# Searching crystals that contain oxygen for a wanted elastic constant C11

We looked for a crystal among 14 crystals that contain oxygen whose elastic constant C11 is 289.3 GPa, within 8.0 GPa, calculating one candidate at a time using MACE-MPA-0 in MACE 0.3.16. Earlier calculations give the following values of volume per atom for the candidates.

```
candidate          structure  volume per atom (Å³)
SrPd4O8                 R-3m                  15.6
LiScPb2O6              P-31m                  13.1
La2ScAlO6             P4/mmm                  12.3
Sr3HfSnO7               I4mm                  14.8
EuO                rock salt                  16.4
Mg3ZnSn2O8              R-3m                  11.7
LaIn2BO6                 R32                  13.1
In3AgO2                 R-3m                  22.1
NiSnBi2O6                 R3                  13.5
AlSbO3      cubic perovskite                  10.9
BaSrIrO4                I4mm                  15.1
Cd2As2O7               Fd-3m                  11.2
VBO3                    R-3c                   9.4
BaO                rock salt                  21.8
```

For crystals that contain oxygen, previous calculations suggest a simple rule: where the volume per atom is larger, the elastic constant C11 is mostly lower. The next candidate is picked accordingly. The search begins with In3AgO2, which gives 37.3 GPa. The result lies below the target. We therefore moved to a smaller volume per atom and tried Cd2As2O7 (11.2 Å³), which gives 291.4 GPa. This crystal meets the target of 289.3 GPa and is the one we wanted. The search took two runs.